The density of states near the Fermi level of crystals with the rock-salt structure that contain phosphorus: a search for a wanted value

The task is to find, among 9 crystals with the rock-salt structure that contain phosphorus, a crystal with a density of states near the Fermi level of 0.431 states/eV per atom, within 0.020 states/eV per atom. We calculate the density of states near the Fermi level for one candidate after another, with PBE in GPAW 26.7.0.

The table below summarizes the mean nearest-neighbour distance of each candidate, taken from earlier calculations.

| candidate | mean nearest-neighbour distance (Å) |
|---|---|
| BP | 2.16 |
| SnP | 2.79 |
| HfP | 2.62 |
| AlP | 2.54 |
| YP | 2.83 |
| WP | 2.48 |
| TaP | 2.53 |
| TiP | 2.50 |
| ScP | 2.66 |

In earlier results for crystals with the rock-salt structure that contain phosphorus, crystals whose mean nearest-neighbour distance is larger mostly have a density of states near the Fermi level that is lower. This gives us a reasonable order in which to try the candidates. The calculation for SnP comes first and gives 0.321 states/eV per atom. This is too low, so we turn to a crystal with a smaller mean nearest-neighbour distance: ScP, whose mean nearest-neighbour distance is 2.66 Å. It gives 0.127 states/eV per atom. The calculation for ScP moved away from the target. This shows that the mean nearest-neighbour distance is not the only thing that counts, and we continue. We are below the target, and a crystal with a smaller mean nearest-neighbour distance comes next: WP, at 2.48 Å. Its result is 1.048 states/eV per atom. The last two results give a linear estimate. The target should lie at a mean nearest-neighbour distance of about 2.60 Å. Among those left, HfP is closest at 2.62 Å. It yields 0.419 states/eV per atom. This crystal is the one we were looking for, so the search ends here.